Searching crystals that contain potassium for a chosen formation energy

We ask which of 10 crystals that contain potassium has a formation energy of -3.317 eV/atom, within 0.090 eV/atom. The formation energy is calculated with PBEsol in GPAW, one candidate at a time.

For each candidate, the table below lists the volume per atom obtained in earlier calculations.

```
candidate  structure  volume per atom (Å³)
Rb2K3Cl5        C2/m                 27.25
KPTeH2O3          Cm                 16.27
K3SiBr7       P4/mbm                 31.86
KY2CuS4         Cmcm                 21.93
K3Bi2           C2/c                 39.82
CsRbK2Se6         Cm                 31.61
KLaHf2O6        Amm2                 13.83
KZn9Co2       P6/mmm                 16.97
KInSe2        I4/mcm                 27.54
KInF4          I-4m2                 16.62
```

Among crystals that contain potassium, a larger volume per atom has mostly gone together with a higher formation energy in earlier results, and the search makes use of this.

1. Starting with KPTeH2O3, we obtain a formation energy of -1.407 eV/atom.
2. This is too high, so a crystal with a smaller volume per atom is chosen next: KLaHf2O6, with a volume per atom of 13.83 Å³. It gives -3.302 eV/atom.

Since this result falls within the tolerance, this is the crystal that was sought, found after two runs.